The question here is which of 16 crystals that contain phosphorus has a mean nearest-neighbour distance of 2.599 Å, within 0.020 Å. I calculated the mean nearest-neighbour distance for one candidate at a time with PET-MAD-S 1.6+D3(BJ) in UPET 0.3.1.

Below, each candidate is listed with its mean atomic mass, which is already known.

<table>
<tr><th>candidate</th><th>structure</th><th>mean atomic mass (u)</th></tr>
<tr><td>Ga2PN</td><td>P-4m2</td><td>46.11</td></tr>
<tr><td>KGe3P3</td><td>Pmc2_1</td><td>49.99</td></tr>
<tr><td>SrPbPI</td><td>Pmm2</td><td>113.17</td></tr>
<tr><td>K3PS4</td><td>I-42m</td><td>34.56</td></tr>
<tr><td>AlIn2As2P</td><td>Cm</td><td>72.91</td></tr>
<tr><td>In3As2P</td><td>I-4m2</td><td>87.55</td></tr>
<tr><td>FeP2</td><td>Pnnm</td><td>39.26</td></tr>
<tr><td>Al3GaAsP3</td><td>R3m</td><td>39.81</td></tr>
<tr><td>Al2Ga8Sb6AsP3</td><td>P1</td><td>75.51</td></tr>
<tr><td>Al3InSbAsP2</td><td>Pmm2</td><td>56.80</td></tr>
<tr><td>Ga2AsP</td><td>P-4m2</td><td>61.34</td></tr>
<tr><td>In3Sb2P</td><td>Imm2</td><td>103.16</td></tr>
<tr><td>AsPBr4N2</td><td>Cm</td><td>56.69</td></tr>
<tr><td>Al2InP3</td><td>P3m1</td><td>43.62</td></tr>
<tr><td>AlSbAsP</td><td>P3m1</td><td>63.66</td></tr>
<tr><td>AlGaIn2P4</td><td>Pmm2</td><td>56.28</td></tr>
</table>

Among crystals that contain phosphorus, a higher mean atomic mass has mostly gone with a larger mean nearest-neighbour distance in earlier results. This guided the choice of candidates. A first calculation for K3PS4 gave 2.443 Å. To bring the value up, I chose AlGaIn2P4, whose mean atomic mass is higher at 56.28 u. Its result was 2.412 Å. With AlGaIn2P4, the value moved away from the target instead of toward it, so the mean atomic mass cannot be the only factor. With the result too low, a higher mean atomic mass was called for, and Al2Ga8Sb6AsP3 (75.51 u) came next, giving 2.481 Å. A straight line through the last two results put the target at a mean atomic mass of about 108.40 u. Of the remaining candidates, SrPbPI came nearest (113.17 u) and gave 2.874 Å. I estimated the required mean atomic mass at about 86.82 u with a straight line through the last two points. In3As2P, at 87.55 u, was the closest match left and gave 2.592 Å. Its value matches the target of 2.599 Å within the tolerance, so this is the crystal I was looking for.